The transverse strain of As2H2C9S2Cl2 (P-1) should come to 1.23 %, within 0.10 %. The question is which strain along [001] under uniaxial stress achieves this. Runs with PET-OMat-S+D3(BJ) in UPET are used to find out. The search is limited to -3, -1.5, +1.5 and +3 %. Runs cannot be made at any other setting.

The first run is at +1.5 %. It gives -0.49 %. So far the result is too low. Since a crystal that is stretched in one direction usually shrinks across it, the search moves to -1.5 %. That run gives 0.50 %.

A straight line through the last two runs reaches the target at about -3.7 %. The nearest available setting is -3 %. It gives 1.18 %. The result meets the target of 1.23 % within the tolerance. The search stops after three runs.